**Finding the pressure at which ReMo3S8 (P-6m2) reaches a target lattice parameter a**

To answer at which pressure the lattice parameter a of ReMo3S8 (P-6m2) reaches 3.1393 Å within 0.0008 Å, runs with PBE+D3(BJ) in GPAW are carried out. Within this work, runs are possible at 0, 0.5, 1 and 1.5 GPa and at no other settings.

A first run is made at 0 GPa and gives 3.1449 Å. It is known that pressure usually shortens the lattice parameters. With the present value too high, the next run therefore uses 1 GPa, which yields 3.1345 Å. A straight line through the last two runs reaches the target at about 0.54 GPa. The nearest available setting is 0.5 GPa, and it gives 3.1397 Å. This is within the tolerance, so the search ends here.